Which of the crystals that contain niobium has the wanted density of states near the Fermi level

Among 13 crystals that contain niobium, we looked for one with a density of states near the Fermi level of 0.433 states/eV per atom, allowing 0.010 states/eV per atom, and evaluated the candidates one by one with PBE in CP2K 2026.2.

From earlier calculations, the candidates have the following values of volume per atom.

<table>
<tr><th>candidate</th><th>structure</th><th>volume per atom (Å³)</th></tr>
<tr><td>ScNbH2</td><td>Pmmm</td><td>11.72</td></tr>
<tr><td>TaNbN2</td><td>P4/mmm</td><td>10.70</td></tr>
<tr><td>Hf3Nb2N5</td><td>R-3m</td><td>11.23</td></tr>
<tr><td>Nb4P2O</td><td>P-6m2</td><td>15.97</td></tr>
<tr><td>NbMoSi</td><td>P3m1</td><td>16.74</td></tr>
<tr><td>Nb3Sn</td><td>Cu3Au type</td><td>19.02</td></tr>
<tr><td>Nb3CN2</td><td>R32</td><td>11.12</td></tr>
<tr><td>Ta2NbCN2</td><td>Pm</td><td>11.76</td></tr>
<tr><td>TiTaNbSi3</td><td>I4mm</td><td>16.90</td></tr>
<tr><td>Nb3WSi4</td><td>Pm</td><td>15.30</td></tr>
<tr><td>Sr2NbRuO6</td><td>I4/m</td><td>12.98</td></tr>
<tr><td>TaNb4P5</td><td>C2/m</td><td>16.42</td></tr>
<tr><td>HfNbC2</td><td>P-3m1</td><td>12.41</td></tr>
</table>

The choice is guided by earlier results for crystals that contain niobium, in which a larger volume per atom mostly came with a higher density of states near the Fermi level.

A first calculation for TiTaNbSi3 yields a density of states near the Fermi level of 0.626 states/eV per atom.

The result exceeds the target, so the next choice was Nb3WSi4, with its smaller volume per atom of 15.30 Å³. It gives 0.595 states/eV per atom.

Since the result is too high, we chose Sr2NbRuO6, whose volume per atom is smaller at 12.98 Å³, and obtained 0.329 states/eV per atom.

Taken together, the results so far and the rule guiding the search place the wanted crystal at a volume per atom between 12.98 Å³ and 15.30 Å³, but none of the remaining untried candidates falls in that range. The closest result was that of Sr2NbRuO6, at 0.329 states/eV per atom, so the search ends here after three runs without a match.